We want the biaxial strain in the (10-10) plane at which LiAgBrCl (P3m1) has a volume per atom of 26.53 Å³. A deviation of up to 0.03 Å³ is acceptable. The calculations use PBE in VASP. The calculations are limited to the settings 0, +1, +2 and +3 %.

Start with a run at 0 %. This gives 26.37 Å³.

The value so far is too low. We know that stretching a crystal usually gives it more volume. This tells us which side to search. The next setting is +1 %, and it gives 26.55 Å³. The value matches the target within the tolerance. The search is complete after two runs.